This page records a search for the shear strain between [001] and [110] that brings the minimum direct gap of Mg4Se3S (Pm-3m) to 1.919 eV (tolerance 0.009 eV), using rev-vdW-DF2 as implemented in Quantum ESPRESSO. Results can be obtained at 0, +1.2, +2.4 and +3.6 %, but not at intermediate or further settings.

The first run, at 0 %, gives 1.979 eV.

The value from the first run, taken at an end of the range, was too high. Since the search cannot go further in that direction, it proceeds to +2.4 %, where the value is 1.862 eV.

The last two runs, joined by a straight line, point to approximately +1.2 %. At +1.2 %, the closest available setting, the value is 1.921 eV.

As this lies within the tolerance around the target value, 1.919 eV, the search stops here after three runs.

The complete set of runs, in the order in which they were made, is given in the following table.

```
strain (%)  minimum direct gap (eV)
0                             1.979
2.4                           1.862
1.2                           1.921
```